Target density for WMo (Cmmm): search over biaxial strain in the (010) plane

The biaxial strain in the (010) plane is sought at which WMo (Cmmm) has a density of 14.28 g/cm³, to within 0.02 g/cm³. The density is calculated with PBE using VASP. Calculations are available only at the following settings: -1.5, -0.75, 0, +0.75 and +1.5 %.

At -0.75 %, the first run yields 14.64 g/cm³. It is known that stretching a crystal usually lowers its density. As the value was too high, the search moved to 0 %, and the result was 14.52 g/cm³. A linear estimate based on the last two runs points to about +1.50 %, and the nearest available setting, +1.5 %, yields 14.29 g/cm³. The deviation from the target is within the tolerance. The search therefore ends.